The search looks among 14 crystals that contain caesium for one with a volume per atom of 40.565 Å³, to within 0.800 Å³. Candidates are calculated one after the other with PET-OMAD-S+D3(BJ) in UPET.

The table below gives the mean atomic mass of every candidate, which is known in advance.

```
candidate             structure  mean atomic mass (u)
CsPbIBr2                   Amm2                   125
Cs2Pb2BrCl5              I4/mmm                    94
Cs4Pb4BrCl11                 Pm                    92
CsRbSn2Cl6               P4/mmm                    67
Cs2NaYF6                  Fm-3m                    49
Cs2PdC2                   P-3m1                    79
Cs2Pb2Br3Cl3               Fmmm                   103
Cs2VAgO4                 Cmc2_1                    61
Cs2NaLaBr2Cl4            P4/mmm                    73
CsPbBr3        cubic perovskite                   116
Cs2SnPbI6                Pmc2_1                   135
Cs2Sn2Br3Cl3               P4mm                    85
Cs2GeSnBr3Cl3              Pmmm                    80
Cs2LuAgI6                 Fm-3m                   131
```

Earlier results for crystals that contain caesium show that those with a higher mean atomic mass mostly have a larger volume per atom. This guides the choice of the next candidate.

For the first candidate, Cs4Pb4BrCl11, the result is 30.873 Å³.

The value falls short of the target. Next is CsPbIBr2, which has a higher mean atomic mass (125 u), and it gives 41.613 Å³.

A straight line through the last two results puts the target at a mean atomic mass of about 122 u. Among the crystals left, CsPbBr3 comes nearest, at 116 u, and gives 38.886 Å³.

The search ended without a match. Judging by the results so far and the rule that guided the search, the wanted crystal should have a mean atomic mass between 116 u and 125 u, but none of the untried candidates falls in that range. The closest result was that of CsPbIBr2, at 41.613 Å³.